Calculations with PBEsol, performed in the unnamed plane-wave code, are used to find the biaxial strain in the (110) plane that brings the in-plane stress of Ba2ZrTiO6 (Fm-3m) to 4.9 GPa within 0.6 GPa. Only the settings -1.6, -0.8, +0.8 and +1.6 % could be sampled in the runs.

The search is started at -1.6 %, which yields -5.9 GPa. The last value was found to be too low. This points to the side of -0.8 %, because more stretching needs more tensile stress, and a value of -2.9 GPa was obtained with that setting. The last two runs define a straight line that meets the target near +1.28 %. The closest setting that can be used is +1.6 %, which gives 5.1 GPa. The target value, 4.9 GPa, is thus reached within the tolerance, and the search was stopped.